For MoSe2 (R3m), I want to know at which biaxial strain in the (0001) plane the volume per atom equals 20.025 Å³ to within 0.050 Å³. I run GPAW 26.7.0 with PBE+D3(BJ) at a series of settings to find out. I have set up calculations at -1, 0, +1 and +2 % only. Settings between these values are not possible.

At 0 % I get 19.631 Å³.

The value so far was too low. Since stretching a crystal usually gives it more volume, I moved to +2 %, on the side this points to, and obtained 20.174 Å³.

From a straight line through the two most recent points, the target should be near +1.5 %. Running at +1 %, the closest available setting, gives 19.902 Å³.

I found no setting that works. The target of 20.025 Å³ falls between the results for +1 % and +2 %, and there is no available setting between these two. Both results miss the tolerance. The closest is +1 %, at 19.902 Å³. Interpolating linearly, I estimate that the target would be reached at about +1.5 %.

I have collected every run mentioned above in the following table, in the order in which I made them.

```
strain (%)  volume per atom (Å³)
0                         19.631
2                         20.174
1                         19.902
```